Among 8 crystals of space group P-3m1, a crystal with an effective electron mass of 0.359 mₑ within 0.020 mₑ is sought. The effective electron mass is calculated for one candidate at a time, with PBE in VASP.

The minimum direct gap of each candidate is known from earlier calculations and is listed below.

```
candidate   minimum direct gap (eV)
Ba2MgF6                       5.555
K2ZrWCl6                      0.534
Y3ScO6                        3.363
Ba2SrZr3O9                    3.394
AlInCu2S4                     1.278
Rb2ZrWCl6                     0.518
Na2ZrWCl6                     0.512
Ca4Nb2O9                      3.076
```

Earlier results for crystals of space group P-3m1 show that those with a larger minimum direct gap mostly have a larger effective electron mass. For crystals of space group P-3m1, this is used to guide the choice.

The effective electron mass of K2ZrWCl6, taken first, comes out as 0.090 mₑ. A larger minimum direct gap is sought because the last value is too low. The candidate Ca4Nb2O9 (3.076 eV) is taken and gives 0.876 mₑ. A straight-line estimate through the last two results gives a minimum direct gap of about 1.404 eV. The nearest remaining candidate, AlInCu2S4 at 1.278 eV, yields 0.346 mₑ. This is the crystal that was looked for. The search is concluded after three runs.